The question is which of 10 crystals of space group P2_1/c has a minimum direct gap of 5.19 eV, within 0.20 eV. The minimum direct gap is calculated with HSE06 in the unnamed code, one candidate at a time. Before these runs, all structures were relaxed with r2SCAN. For all candidates, the mean atomic mass is known beforehand:

| candidate | mean atomic mass (u) |
|---|---|
| LaAs2 | 96.3 |
| TiO2 | 26.6 |
| HfO2 | 70.2 |
| ZrO2 | 41.1 |
| FeAsSe | 69.9 |
| MgSc2GeO6 | 28.3 |
| IrSnSe | 130.0 |
| RhP2 | 55.0 |
| Ca4GeN4 | 32.1 |
| RuPSe | 70.3 |

Going by earlier results for crystals of space group P2_1/c, those with a higher mean atomic mass mostly have a smaller minimum direct gap. This guides which one to try.

Starting with LaAs2, the result is 1.24 eV. Since the result is below the target, I picked MgSc2GeO6, with a lower mean atomic mass of 28.3 u, and got 6.35 eV. Based on a straight line through the previous two results, a mean atomic mass of about 43.7 u should do it. That makes ZrO2 (41.1 u) the best choice left, and it gives 5.26 eV. With 5.26 eV, ZrO2 is within range of 5.19 eV. In total it took three runs.